The task is to find the pressure at which Mg2SiO4 (Pnma) has a lattice parameter c of 4.752 Å, within 0.002 Å. For this, calculations are made with PET-OMat-S in UPET. Calculations can be run only at the following settings: 0, 1.5, 3, 4.5 and 6 GPa.

To begin with, a calculation is made at 0 GPa. It gives 4.802 Å. A value that is too high has been obtained. As pressure usually shortens the lattice parameters, the next run is made at 3 GPa. This run yields 4.775 Å. From the last two runs, a straight line gives about 5.6 GPa for the target. The closest available setting, 6 GPa, is chosen, and 4.752 Å is found. The difference from the target, 4.752 Å, is now within the tolerance, so the search can be ended.